**Finding the share of Sr replaced by Ba at which Sr2ZrO4 (I4/mmm) reaches a wanted lattice parameter a**

Using LAMMPS with rigid-ion Morse, we search for the share of Sr replaced by Ba at which the lattice parameter a of Sr2ZrO4 (I4/mmm) equals 4.137 Å, allowing 0.002 Å. Runs can be performed at 0, 25, 50, 75 and 100 %, but not at any intermediate setting.

A first run at 100 % gives 4.167 Å.

A value that is too high at an end setting leaves only one direction open. Moving that way, we try 50 % next and find 4.146 Å.

The last two runs suggest, on a straight line, a setting of about 29 %. We use 25 % and get 4.136 Å.

This lies within the tolerance, which completes the search.